## Setting the biaxial strain in its plane to obtain a given electron affinity for BiSbI6 (single layer)

Calculations with PBEsol in VASP 6.6.1 locate the biaxial strain in its plane at which the electron affinity of BiSbI6 (single layer) comes to 3.885 eV, accepting a deviation of 0.006 eV. We compute this quantity only at -0.8, 0, +0.8 and +1.6 %.

The first run, at 0 %, gives 3.926 eV. This lies above the target, and one point cannot show how the value changes, so a second run follows at -0.8 %. It gives 3.888 eV. With this value inside the tolerance around the target of 3.885 eV, the search concludes.